Identification of a crystal with a specified ionisation energy among films with (100) faces

This record covers a search among 13 films with (100) faces for an ionisation energy of 7.806 eV within 0.100 eV. The ionisation energy of each candidate was calculated individually, using LDA in VASP 6.6.1. From earlier calculations, the band gap was available for every candidate:

| candidate | crystal structure | film | band gap (eV) |
|---|---|---|---|
| PbClF(100) | P4/nmm | 10.0 Å | 3.322 |
| HfTiO4(100) | P-42_1m | 7.0 Å | 2.587 |
| Al2O3(100) | C2/m | 22.7 Å | 4.435 |
| ZrSi3O8(100) | Cmmm | 8.9 Å | 1.919 |
| AlGaO3(100) | C2/m | 11.5 Å | 3.254 |
| Ga2InAs3(100) | Imm2 | 8.1 Å | 0.912 |
| Al2Ga2InP5(100) | Imm2 | 7.8 Å | 1.029 |
| GeO2(100) | rutile | 8.8 Å | 2.337 |
| CO2(100) | P4_12_12 | 9.9 Å | 4.337 |
| B3SbAs2(100) | Imm2 | 3.5 Å | 0.945 |
| Zn3SeS2(100) | Imm2 | 7.6 Å | 2.278 |
| Ga2O3(100) | – | 12 Å, Ga at the surface | 2.370 |
| LiAgS(100) | Cmcm | 9.0 Å | 2.053 |

The candidates were ordered using a trend found in earlier results for films with (100) faces: those with a larger band gap mostly had a higher ionisation energy.

The initial candidate, ZrSi3O8(100), yielded an ionisation energy of 7.024 eV.

Too low. The next candidate, HfTiO4(100), had a larger band gap (2.587 eV) and gave 7.848 eV.

This crystal satisfied the criterion, and the search was closed.